## Biaxial strain in the (100) plane needed for a given band gap in HfTi3O8 (Cm)

For HfTi3O8 (Cm), the aim is to locate the biaxial strain in the (100) plane at which the band gap equals 1.80 eV within 0.02 eV. The runs below were done with PBEsol in VASP. For this question the available runs cover -2, -1, 0, +1 and +2 % only.

A first calculation at 0 % returns 2.00 eV. The value lies above the target. With only one point it is unclear in which direction to move, so the next run is at +2 %. It gives 1.81 eV. The value is close enough to the target of 1.80 eV, which ends the search after two runs.